# Search over biaxial strain in the (001) plane for a specified in-plane stress of HgCdSe2 (P-4m2)

We require the biaxial strain in the (001) plane that brings the in-plane stress of HgCdSe2 (P-4m2) to -0.33 GPa (tolerance 0.03 GPa). Runs were made with SIESTA at the revPBE level. Calculations can only be run at the following settings: -1, -0.5, +0.5 and +1 %.

The first run, at +1 %, gives 0.34 GPa.

With the current result too high, the search moves to +0.5 %, because more stretching needs more tensile stress. The new value is 0.17 GPa.

Drawing a straight line through the two most recent results puts the target near -0.97 %. At -1 %, the closest available setting, the result is -0.33 GPa.

The result is within tolerance of the target of -0.33 GPa, and the search closes here.